# Screening crystals that contain silver by band gap

Find one of 13 crystals that contain silver whose band gap is 2.594 eV, within 0.100 eV. You compute the candidates one after another using PBE0 in VASP. Before these calculations, another method, r2SCAN, relaxed the structures. Here is the known mean atomic mass of each candidate.

```
candidate,structure,mean atomic mass (u)
LaInAg2Se2O2,P4mm,82
CdAg2SnS4,Ama2,72
MgAg2SnSe4,I-4,84
Mg2Ag4GeSnSe8,C2,81
CrAgO2,R-3m,48
NaAgCl2,R-3m,50
LaAg2BiSe2O2,P4mm,94
NaIn2AgSe4,Pc,85
ScAg2BiS4,P2/m,75
AgSbS2,R-3m,73
Cu3AgO2,Cmce,55
NaAgCl2,P-3m1,50
MgAg2GeSe4,I-4,79
```

The choice follows a trend from earlier results for crystals that contain silver. Where the mean atomic mass is higher, the band gap is mostly smaller.

For MgAg2GeSe4, the first candidate, you obtain 2.262 eV. Since the value falls short of the target, ScAg2BiS4 comes next, with a lower mean atomic mass of 75 u. It gives 2.188 eV. With ScAg2BiS4, the value moves the wrong way. The mean atomic mass does not tell the whole story, so you keep searching. Since the value falls short of the target, CdAg2SnS4 comes next, with a lower mean atomic mass of 72 u. It gives 1.774 eV. Contrary to the rule, CdAg2SnS4 moves away from the target. So the mean atomic mass is only part of the picture, and the search goes on. To raise the value, you take Cu3AgO2, with a lower mean atomic mass (55 u), and obtain 2.604 eV. The value is close enough to 2.594 eV, so this crystal is the answer.